The biaxial strain in the (100) plane at which the volume per atom of Al3Ga2As2P3 (Cm) reaches 21.440 Å³, within 0.060 Å³, was sought by calculations at the SevenNet-0 level with SevenNet. Runs are available at -4.5, -3, -1.5 and 0 % only.

A first calculation was made at -4.5 %, yielding 20.706 Å³. A value that is too low has been obtained up to this point. Since stretching a crystal usually gives it more volume, the setting -3 % is selected next, and the result is 21.076 Å³.

The last two results, joined by a straight line, place the target at about -1.5 %. At -1.5 %, the nearest setting available, 21.447 Å³ was obtained. The target of 21.440 Å³ is thus met within the tolerance, and the search is ended after three runs.